We look for a density of 3.344 g/cm³, within 0.200 g/cm³, among 9 crystals of space group Cmcm. Each candidate is calculated in turn with r2SCAN in the unnamed plane-wave code.

Below, the candidates are listed with their known mean atomic masses.

```
candidate    mean atomic mass (u)
MgAl2Cu                      35.5
CaPdS2O                      45.3
RbHO                         34.2
WB                           97.3
CaSn                         79.4
Cu2AgSn                      88.4
TiCo2Mo2Si3                  55.2
ZrNi                         75.0
C                            12.0
```

For crystals of space group Cmcm, earlier results suggest that mean atomic mass and density rise together: a higher mean atomic mass usually means a higher density. This is how the candidates are chosen.

First calculated: MgAl2Cu, giving 3.630 g/cm³. Above the target. Next is RbHO, with a mean atomic mass of 34.2 u, which is lower. The calculation gives 3.361 g/cm³. That matches the target 3.344 g/cm³ within the tolerance, and the search ends after two runs.